## On the biaxial strain in the (001) plane at which AlBN2 (P-4m2) attains a set minimum direct gap

The biaxial strain in the (001) plane is to be found at which AlBN2 (P-4m2) has a minimum direct gap of 3.84 eV, within 0.02 eV. Calculations are done with r2SCAN in VASP 6.6.1. Calculations are possible at -3.6, -2.4, -1.2 and 0 % and at no other setting.

The search begins at -1.2 %, which gives 3.73 eV. The result falls short of the target. To learn the direction, a second run is made at -2.4 %. It gives 3.84 eV. The target of 3.84 eV is met within the tolerance. The search is complete after two runs.